# Tuning the formation energy of Si3Ge3N8 (Pm): a search over share of Si replaced by Sn

To find the share of Si replaced by Sn giving Si3Ge3N8 (Pm) a formation energy of -0.788 eV/atom (tolerance 0.040 eV/atom), a series of vdW-DF-C09 calculations was carried out in SIESTA. Results can only be obtained for 0, 33.3, 66.7 and 100 %.

Starting at 33.3 %, the result is -0.500 eV/atom. As the result is too high and the direction is not yet known, a further run is made at 66.7 %. This gives -0.253 eV/atom. The change was in the wrong direction. At 0 %, on the opposite side, the result is -0.793 eV/atom. That is close enough to the target of -0.788 eV/atom, and the search stops after three runs. An interpolation between the runs puts the point of exactly -0.788 eV/atom at roughly 0.6 %.